Tuning SiSn3O8 (Cmmm) to a set density through the biaxial strain in the (100) plane

Search for SiSn3O8 (Cmmm): at what biaxial strain in the (100) plane is the density equal to 6.266 g/cm³, within 0.010 g/cm³? Each run is a MACE-MPA-0 calculation in MACE. Runs are available only at 0, +1, +2 and +3 %.

Run 1 at +2 % gives 6.080 g/cm³. So far the value is too low. The search moves to +1 % because stretching a crystal usually lowers its density. Result: 6.172 g/cm³. The last two runs, joined by a straight line, point to about 0.0 %. The closest available setting is 0 %, which gives 6.267 g/cm³. This is within the tolerance. The search ends.